# Search for the biaxial strain in the (0001) plane that gives MgCd3Hg3Te7 (R3m) a target mean nearest-neighbour distance

The question is at which biaxial strain in the (0001) plane the mean nearest-neighbour distance of MgCd3Hg3Te7 (R3m) reaches 2.819 Å, within 0.001 Å. Calculations with PBEsol in VASP answer it. No runs can be made at settings other than -1, 0, +1 and +2 %.

Run 1: 0 %. Result: 2.810 Å. The current value is too low. It is known that stretching a crystal usually moves its atoms apart. The next setting is chosen on that basis. The run uses +2 %. It gives 2.823 Å. A linear estimate from the last two runs gives about +1.4 %. The closest setting available is +1 %. The run there gives 2.819 Å. The condition is fulfilled. No further runs are needed.